Calculations with PET-OMat-S in UPET determine which pressure brings the volume per atom of LaLuO3 (P3m1) to 14.69 Å³, within 0.07 Å³. Only the settings 0, 4, 8 and 16 GPa are accessible to the calculations.

The search starts at 16 GPa, which gives 13.21 Å³.
So far the result is too low. It is known that pressure lowers the volume per atom. The next setting is therefore 8 GPa, and it yields 13.84 Å³.
By a linear estimate through the last two points, the target lies at about -2.8 GPa. The next run uses 0 GPa and yields 14.70 Å³.
The value is within the tolerance. The search ends.

The table below lists all runs described above in the order in which they were carried out.

| pressure (GPa) | volume per atom (Å³) |
|---|---|
| 16 | 13.21 |
| 8 | 13.84 |
| 0 | 14.70 |